Selecting from crystals of space group I-42d by minimum direct gap

Aim: among 16 crystals of space group I-42d, find one with a minimum direct gap of 1.226 eV, within 0.100 eV. Candidates are calculated one by one with r2SCAN+D3(BJ) in the unnamed plane-wave code.

Mean nearest-neighbour distance of each candidate, from earlier calculations:

```
candidate   mean nearest-neighbour distance (Å)
GeSe2                                      2.37
Sc2GeTe                                    2.67
Hf2AlPt2Sb                                 2.66
GaAlP2                                     2.36
ZnGeP2                                     2.33
Lu2GeTe                                    2.77
GaCuSe2                                    2.40
AuBS2                                      2.08
SiS2                                       2.13
In2GeTe                                    2.69
SiO2                                       1.61
Hf2InPt2Sb                                 2.73
InAgS2                                     2.49
CuBS2                                      2.02
MgGeP2                                     2.37
BeSnP2                                     2.26
```

For crystals of space group I-42d, mean nearest-neighbour distance and minimum direct gap have mostly moved in opposite directions in earlier results: a larger mean nearest-neighbour distance, a smaller minimum direct gap. Candidates are picked accordingly. Run 1: CuBS2. Result 1.926 eV. The result is too high. The next candidate is SiS2, with a larger mean nearest-neighbour distance of 2.13 Å. It gives 3.518 eV. The result for SiS2 moved away from the target, against the rule of thumb. The mean nearest-neighbour distance is not all that counts. A larger mean nearest-neighbour distance should lower the result. Candidate Hf2AlPt2Sb (2.66 Å) gives 1.173 eV. That matches the target within tolerance. The search ends with this crystal.